I looked for the biaxial strain in its plane at which the mean nearest-neighbour distance of VGe2As (single layer) reaches 2.5027 Å, within 0.0005 Å, by calculating it with PBE in GPAW. Only -1, -0.5, 0, +0.5 and +1 % can be used as settings.

The first run, at +1 %, gives 2.5130 Å. I found the value to be too high. As stretching a crystal usually moves its atoms apart, the next setting to try was +0.5 %, and it gave 2.5099 Å.

A linear estimate from the last two points gives about −0.66 %, so I chose the nearest available setting, −0.5 %. This yields 2.5042 Å. The last step went in the right direction but not far enough, so I continued to −1 %. It gives 2.5015 Å. The neighbouring settings −1 % and −0.5 % give results on either side of the target of 2.5027 Å, and no setting between them is available. Neither result lies within the tolerance. The closest is −1 %, with 2.5015 Å, and a straight line through both results meets the target near −0.78 %.